Which pressure gives Lu2TlAg (Heusler) a maximum zone-centre phonon frequency without LO shift of 114 cm⁻¹? The tolerance is 1 cm⁻¹. Runs with PBEsol in VASP settle this. Each run must use one of the settings 0, 1.5, 3, 4.5 and 6 GPa.

At 1.5 GPa the result is 107 cm⁻¹. The target is higher. With one run only, the way to go is unclear. The next run is at 3 GPa. It gives 111 cm⁻¹. A straight line through the last two runs reaches the target at about 4.1 GPa. The nearest available setting is 4.5 GPa. It gives 114 cm⁻¹. The tolerance is met. The search is complete after three runs.